This page tracks a search among 13 crystals that contain aluminium. The goal is a shear modulus of 69.6 GPa, give or take 3.0 GPa. Candidates are calculated one by one with SevenNet-l3i5+D3(BJ) in SevenNet 0.13.0. Earlier calculations give the formation energy of each candidate. The table below lists them.

| candidate | formation energy (eV/atom) |
|---|---|
| Al5SbAs2P2 (Imm2) | -0.4008 |
| Zn2AlAgO4 (I-42m) | -1.6297 |
| Al2GaIn3Se4S2 (Cm) | -0.5837 |
| YAl2InO6 (Imm2) | -2.8411 |
| AlCuNCl (P3m1) | -0.8122 |
| Al4Te2SeS (P3m1) | -0.4793 |
| Al3InSbAs3 (Cm) | -0.2661 |
| AlInCu2O4 (P2/m) | -1.5613 |
| AlGaIn2O6 (P-3m1) | -2.0729 |
| AlInCu2Te4 (I-4) | -0.2282 |
| ScAlCu2O4 (P2/m) | -2.1941 |
| Al2CO (F-43m) | -1.1496 |
| Sc2AlGaSe6 (Cm) | -1.1235 |

We pick candidates using earlier results for crystals that contain aluminium. In that group, a higher formation energy mostly means a lower shear modulus.

1. Candidate 1 is Al4Te2SeS. It gives 10.9 GPa.
2. The value falls short. AlGaIn2O6 has a lower formation energy, namely -2.0729 eV/atom. We calculate it and get 77.3 GPa.
3. The last two results suggest, by a straight line, a formation energy of about -1.8881 eV/atom. Among those left, Zn2AlAgO4 is nearest with -1.6297 eV/atom. It yields 27.3 GPa.

Status: finished, no crystal found. From the results and the search rule, the wanted crystal would need a formation energy from -2.0729 eV/atom to -1.6297 eV/atom. No remaining candidate has a formation energy in that span. The closest value was the one for AlGaIn2O6, at 77.3 GPa.